# Lattice parameter a of Ir (fcc) as a function of pressure

Goal: the pressure where Ir (fcc)'s lattice parameter a comes to 3.8171 Å, within 0.0020 Å. Calculations are done with PBEsol in Quantum ESPRESSO. The available settings are 0, 4, 8 and 12 GPa, and no others.

At 0 GPa, the first run gives 3.8312 Å. So far the value is too high. Since pressure usually shortens the lattice parameters, we move to 8 GPa. The result is 3.8061 Å. A straight line through the last two runs reaches the target at about 4.5 GPa. The nearest available setting is 4 GPa. It gives 3.8183 Å. This meets the target 3.8171 Å. No further runs are needed.